Finding the strain along [001] under uniaxial stress at which TaAl3 (I4/mmm) reaches a target volume per atom

For TaAl3 (I4/mmm), which strain along [001] under uniaxial stress brings the volume per atom to 16.89 Å³? We accept a result within 0.01 Å³. Calculations are done with EAM, using LAMMPS 22 Jul 2025. Only -2, -1, 0, +1 and +2 % can be used as settings.

The search begins at 0 %, where the value is 16.84 Å³. We try +1 % next, because the value is too low and stretching a crystal usually gives it more volume. The run gives 16.89 Å³. Close enough. The search stops after two runs.